The task is to find which of 9 crystals of two elements has a band gap of 4.2 eV, give or take 0.1 eV. Each candidate is calculated in turn with r2SCAN+D3(BJ), using VASP. The atomic positions and cell shapes come from an earlier relaxation with r2SCAN, a different method from the one used for the values themselves. The mean atomic mass of every candidate is already known and is listed in the table below.

<table>
<tr><th>candidate</th><th>mean atomic mass (u)</th></tr>
<tr><td>Ga2Cu (P4/mmm)</td><td>67.66</td></tr>
<tr><td>SnO2 (I4_1/amd)</td><td>50.24</td></tr>
<tr><td>Na3Sb (Fm-3m)</td><td>47.68</td></tr>
<tr><td>Hg2O (Pn-3m)</td><td>139.06</td></tr>
<tr><td>LiHg3 (P6_3/mmc)</td><td>152.18</td></tr>
<tr><td>InS (Pnnm)</td><td>73.44</td></tr>
<tr><td>MgS (P6_3mc)</td><td>28.18</td></tr>
<tr><td>Sn3N4 (I-43d)</td><td>58.88</td></tr>
<tr><td>Cu3Ge (Pmmn)</td><td>65.82</td></tr>
</table>

In earlier results for crystals of two elements, the mean atomic mass and the band gap have mostly moved in opposite directions, so that a higher mean atomic mass meant a smaller band gap. The search follows this trend. The calculation for Na3Sb, the first candidate, gives 1.2 eV. The last result lies below the target, which calls for a lower mean atomic mass. The candidate MgS, at 28.18 u, yields 4.2 eV. This is close enough to the target of 4.2 eV, so this crystal is the one the search was looking for, found after two runs.